Which biaxial strain in the (0001) plane brings the volume per atom of Ti8Al4CN3 (P-3m1) to 13.658 Å³? We accept anything within 0.040 Å³. To find out, we run r2SCAN in VASP. Nothing between the listed points is computed. The available settings are -2, -1, 0, +1 and +2 %.

We start at 0 %. The result is 13.288 Å³.
Right now we are too low. From physics, stretching a crystal usually gives it more volume. So the next run should use +1 %. That run gives 13.473 Å³.
A linear estimate from the last two points puts the target near +2.0 %. We run at +2 %, the closest available setting. That gives 13.664 Å³.
This meets the target 13.658 Å³ within the tolerance. No more runs are needed.

Below is the full list of runs. Each row is one run, in the order it was made.

| strain (%) | volume per atom (Å³) |
|---|---|
| 0 | 13.288 |
| 1 | 13.473 |
| 2 | 13.664 |